## The maximum zone-centre phonon frequency without LO shift of crystals that contain sulfur and the selection of a candidate

The search covered 13 crystals that contain sulfur, and the aim was a maximum zone-centre phonon frequency without LO shift of 223.8 cm⁻¹, within 7.0 cm⁻¹. The maximum zone-centre phonon frequency without LO shift was obtained for each candidate in turn with rev-vdW-DF2 in CP2K 2026.2.

Values of the volume per atom, known for each candidate from earlier work, are given in the table below.

```
candidate,volume per atom (Å³)
Zn2TeS (R3m),24.67
WS2 (P6_3/mmc),18.00
ZnCd3S4 (P3m1),24.45
Al2SeS (P-6m2),23.49
ZrHfS4 (I-4m2),22.92
Cd4Se3S (P-43m),28.69
MoSeS (P-3m1),19.58
GaCuS2 (I-42d),19.11
MoSeS (P6_3mc),19.45
HfSeS (P-3m1),23.58
ZrSnSe2S2 (P2/m),24.79
Zn4Se3S (P-43m),22.57
Hg4Se3S (P-43m),29.68
```

The selection was guided by earlier results for crystals that contain sulfur, in which the maximum zone-centre phonon frequency without LO shift was mostly lower where the volume per atom was larger.

The search began with MoSeS (P-3m1), which gave 429.1 cm⁻¹. This was too high, so a crystal with a larger volume per atom was taken next: Cd4Se3S, whose volume per atom was 28.69 Å³. It gave 245.6 cm⁻¹. Too high a value led to Hg4Se3S, whose volume per atom of 29.68 Å³ was larger. The calculation gave 225.4 cm⁻¹. This crystal was therefore the one sought, and the search ended after three runs.